Question: at which share of Pt replaced by Co does the density of FeNiPt2 (Pmm2) reach 15.18 g/cm³, within 0.30 g/cm³? Calculations with PBEsol in VASP 6.6.1 are used to find out. Calculations are limited to 0, 25, 50, 75 and 100 %.

Run 1, at 100 %, yields 9.16 g/cm³. First run used the outermost setting, and the value was too low. That leaves settings on one side only. Next: 50 %, which gives 12.82 g/cm³.

The last two runs, joined by a straight line, put the target near 18 %. Next is 25 %, the nearest available, with 14.36 g/cm³. Drawing a straight line through the two latest results points to roughly 12 %. At 0 %, the nearest setting, the value is 15.78 g/cm³. Neither 0 % nor 25 % comes within the tolerance, though 15.18 g/cm³ lies between their results and no setting lies between them. Nearest: 0 %, with 15.78 g/cm³. Drawing a straight line between the results gives about 11 %.